At which pressure does the density of Co4NiGe (P-6m2) come to 9.457 g/cm³, within 0.010 g/cm³? Calculations with PBEsol in GPAW answer this. Calculations can be run only at the following settings: 0, 2.5, 5 and 7.5 GPa.

Starting at 0 GPa, the calculation gives 9.258 g/cm³. With the result too low, the choice of the next setting follows from the fact that pressure raises the density. Running 2.5 GPa gives 9.362 g/cm³. The straight line through the last two points crosses the target at about 4.8 GPa. Running at 5 GPa, the closest available setting, gives 9.462 g/cm³. The value falls within the tolerance of the target, which completes the search in three runs.

The runs discussed so far are summarized below, in the sequence in which they were performed.

\begin{tabular}{lr}
\hline
pressure (GPa) & density (g/cm³) \\
\hline
0 & 9.258 \\
2.5 & 9.362 \\
5 & 9.462 \\
\hline
\end{tabular}